The biaxial strain in the (001) plane at which the mean nearest-neighbour distance of Si2Ge3Sn (Cc) reaches 2.4523 Å, within 0.0020 Å, is determined from calculations with PET-MAD-S 1.6 in UPET. Only the settings -1.5, -0.75, 0, +0.75 and +1.5 % could be sampled in the runs.

Starting at -1.5 %, the calculation yields 2.4160 Å. It is known that stretching a crystal usually moves its atoms apart. With the value so far too low, -0.75 % was therefore calculated next, giving 2.4257 Å. Assuming a linear dependence between the last two points, the target would be reached at about +1.31 %. At +1.5 %, the nearest setting available, 2.4525 Å is obtained. This is within the tolerance of the target, 2.4523 Å, and the search was ended after three runs.

The calculations discussed in this section are collected below, listed in the order in which they were made.

| strain (%) | mean nearest-neighbour distance (Å) |
|---|---|
| -1.5 | 2.4160 |
| -0.75 | 2.4257 |
| 1.5 | 2.4525 |